This part asks at which thickness of a film with (11-20) faces the ionisation energy of RbSrCO3F (P-6m2) comes to 5.373 eV, with a tolerance of 0.006 eV. To answer this, calculations were run with PBEsol in the unnamed code. Only a fixed set of settings is available for the runs, namely 5.3, 7.9, 10.5 and 13.2 Å.

The search starts at 5.3 Å, where the result is 5.209 eV.

Since the first result was too low and it came from the setting at the very end of the range, the search had to move in the only direction left. This led to 7.9 Å, which gave 5.309 eV.

The direction was right, but the step was not large enough, so 13.2 Å is tried next and gives 5.370 eV.

This result is close enough to the target of 5.373 eV, and the search stops after three runs.